## Finding the strain along the line at right angles to a shortest lattice vector under uniaxial stress at which MoSe2 (single layer) reaches a target band gap

The aim of this numerical experiment is to find the strain along the line at right angles to a shortest lattice vector under uniaxial stress at which the band gap of MoSe2 (single layer) reaches 1.826 eV, within 0.010 eV, using HSE06@PBE calculations in GPAW 26.7.0. The structures used here were not relaxed in the present calculations but had previously been relaxed with PBE. Within the present set of calculations, the setting can take only the values -1.2, 0, +1.2 and +2.4 %, and values in between are not accessible.

At -1.2 %, the starting point of the search, the result is 1.969 eV. With the first run placed at the outermost setting and its result above the target, every remaining candidate lies on one side. The next step is +1.2 %, and it gives 1.857 eV. Drawing a straight line through the two most recent results, we estimate that the target is reached near +1.9 %. We therefore run at +2.4 %, the closest available setting, and obtain 1.798 eV. No available setting meets the tolerance. The target of 1.826 eV lies between the results for the neighbouring settings +1.2 % and +2.4 %, but neither comes close enough. The closer of the two is +2.4 %, with 1.798 eV, and a straight line between the two results reaches the target at about +1.8 %.